We want to find the thickness of a film with (110) faces at which CdSe (zinc blende) has an electron affinity of 4.206 eV, within 0.020 eV. The runs are done with PBE+D3(BJ) in VASP. Keep in mind that the geometries come from a PBE relaxation carried out beforehand. Keep in mind that calculations are available only at 6.6, 8.8, 11 and 13.2 Å, so the answer has to be one of these settings.

We start at 11 Å and obtain 4.482 eV. Since the result lies above the target and a single run shows no trend, we add a run at 13.2 Å. It gives 4.593 eV. We moved away from the target, so the next run is at 8.8 Å, in the opposite direction. It gives 4.388 eV. Since the last step helped but did not reach the target, we push on to 6.6 Å and get 4.204 eV. This is within the tolerance, so the search stops here.

The following table gathers every run from the steps above, in the order they were made.

```
thickness (Å)  electron affinity (eV)
11                              4.482
13.2                            4.593
8.8                             4.388
6.6                             4.204
```